This section determines the biaxial strain in the (110) plane required for Na2Se (antifluorite) to reach a minimum direct gap of 2.620 eV within 0.010 eV. All runs were performed in GPAW 26.7.0 at the r2SCAN level. All structures were relaxed beforehand with PBEsol, and these geometries were kept for the present calculations. No settings other than -2, -1, 0, +1 and +2 % are accessible in the calculations.

The search was started at +1 %, where a value of 2.590 eV was obtained.

Being below the target, this value calls for a second run to show which way to go. At 0 %, 2.661 eV was obtained.

Neither 0 % nor +1 % gives a result within the tolerance of the target, although 2.620 eV lies between the two. No further settings are available between them. The best result is 2.590 eV, obtained with +1 %, and the target corresponds to about +0.6 % on a straight line between the two results.